A target maximum zone-centre phonon frequency without LO shift among crystals of space group Pmmm

The aim is to find, among 11 crystals of space group Pmmm, one with a maximum zone-centre phonon frequency without LO shift of 638 cm⁻¹ to within 20 cm⁻¹. Each candidate was calculated in turn with PET-MAD-S 1.6 in UPET 0.3.1. The table gives the mean nearest-neighbour distance of each candidate, taken from earlier calculations.

```
candidate,mean nearest-neighbour distance (Å)
Zr2TaNbSi4,2.62
BaLaAu10,2.87
AlInBi2,3.04
CaLiAlP2,2.56
TaW2Mo,2.76
Hf2TaVSi4,2.57
Li2In3Sn2Pb,3.17
SnPb3Te2Se2,3.16
SnPb3F10,2.32
Y3ScGa2N6,2.33
ZrTa3C4,2.24
```

Going by earlier results for crystals of space group Pmmm, candidates with a larger mean nearest-neighbour distance should mostly have a lower maximum zone-centre phonon frequency without LO shift, so the choice is made on that basis.

1. The search starts with Li2In3Sn2Pb, giving 226 cm⁻¹.
2. Too low. A smaller mean nearest-neighbour distance should help, so CaLiAlP2 (2.56 Å) comes next, giving 411 cm⁻¹.
3. Below the target, hence a smaller mean nearest-neighbour distance: ZrTa3C4, with 2.24 Å, gives 640 cm⁻¹.

So this is the one, and the search is complete after three runs.